For La2ScAlO6 (I4/m), the biaxial strain in the (001) plane is to be found at which the effective electron mass equals 0.82 mₑ within 0.01 mₑ. To this end, a series of calculations is performed in SIESTA 5.4.2 with PBE. Runs were possible at 0, +1, +2 and +3 % only, and the discussion below is confined to these settings.

As a starting point, the calculation at 0 % gives 0.71 mₑ. With the initial run placed at the end of the range and its result lying below the target, every remaining candidate setting lies on a single side. Of these, +1 % is taken next, and it gives 0.73 mₑ. The last step moved the value in the right direction but not far enough. The next calculation is therefore made further on, at +2 %, and gives 0.77 mₑ. The straight line defined by the last two results crosses the target at roughly +3.2 %. The run at +3 %, the nearest setting, gives 0.82 mₑ. The result agrees with the target of 0.82 mₑ to within the tolerance, so no further runs are required.

The runs described above are collected in the table below, in the order in which they were carried out.

```
strain (%)  electron mass (mₑ)
0                         0.71
1                         0.73
2                         0.77
3                         0.82
```